# Matching a required defect formation energy within aluminium vacancies

Goal: among 10 aluminium vacancies, find one with a defect formation energy of 3.290 eV within 0.300 eV. The defect formation energy is computed with r2SCAN in VASP 6.6.1 for one candidate after another.

The candidates and their maximum shifts of a host atom, taken from earlier calculations, are listed below.

| candidate | crystal structure | defect | max. shift of a host atom (Å) |
|---|---|---|---|
| Al2GaInO6 | R3 | Al vacancy (site 1 of 2), cell of 39 atoms | 0.427 |
| Al3GaSbN3 | – | Al vacancy (site 3 of 3), sheet, cell of 31 atoms | 0.610 |
| Al | P6_3/mmc | Al vacancy (site 1 of 2), cell of 35 atoms | 0.035 |
| Al6PN5 | Cm | Al vacancy (site 2 of 6), cell of 35 atoms | 0.545 |
| Al4SbP3 | Cm | Al vacancy (site 4 of 4), cell of 31 atoms | 0.170 |
| Al8Cu3Ru | C222 | Al vacancy (next to 11 Al and 4 Cu), cell of 35 atoms | 0.124 |
| Al3InC3 | P-6m2 | Al vacancy (4-fold site), cell of 27 atoms | 1.116 |
| Al5SbAs3P | Cm | Al vacancy (next to 1 As, 1 P and 2 Sb), cell of 29 atoms | 0.466 |
| Al3Sn | I4/mmm | Al vacancy (site 2 of 2), cell of 31 atoms | 0.203 |
| AlBSb2 | R3m | Al vacancy, cell of 27 atoms | 0.409 |

Earlier results for aluminium vacancies show that those with a larger maximum shift of a host atom mostly have a higher defect formation energy. I used this to guide the choice. I began with the Al vacancy in Al3Sn. Its defect formation energy comes out as -0.101 eV. Below the target, so next comes the Al vacancy in Al5SbAs3P, whose maximum shift of a host atom is larger at 0.466 Å. It gives 3.199 eV. This crystal meets the criterion, so I stopped after two runs.